For AlNi2Cu (Pmm2), the question is what share of Ni replaced by Rh gives a density of 8.595 g/cm³, within 0.090 g/cm³. Runs at different settings were calculated in VASP with PBEsol. No settings other than 0, 25, 50, 75 and 100 % can be used in the calculations.

The value at 75 %, the first setting tried, is 8.973 g/cm³. This is too high, and one run alone does not show which way to go, so a second run is made at 100 %. It gives 9.399 g/cm³. From the last two runs, a straight line would reach the target near 53 %. Since the nearest available setting is 50 %, the next run uses it and gives 8.544 g/cm³. Since this lies within the tolerance, no further runs are needed.

For reference, the runs described so far are summarised below in the order in which they were done.

\begin{tabular}{lr}
\hline
share replaced (\%) & density (g/cm³) \\
\hline
75 & 8.973 \\
100 & 9.399 \\
50 & 8.544 \\
\hline
\end{tabular}